Question: at which pressure does the density of Cr2FeS4 (spinel) reach 4.2 g/cm³, within 0.1 g/cm³? We answer this with PET-OMat-S calculations in UPET. Runs are only possible at 0, 2.5, 5 and 10 GPa.

At 0 GPa, the first calculation gives 3.9 g/cm³. The last result is too low. The relevant physics is that pressure raises the density. 2.5 GPa lies on the side this suggests. Its result is 4.0 g/cm³. The last step went the right way but not far enough. The next run is further on, at 10 GPa. It gives 4.4 g/cm³. A straight line through the last two runs reaches the target at about 6.2 GPa. The nearest available setting is 5 GPa, which gives 4.2 g/cm³. The result falls within the tolerance. The search is done, with four runs in total.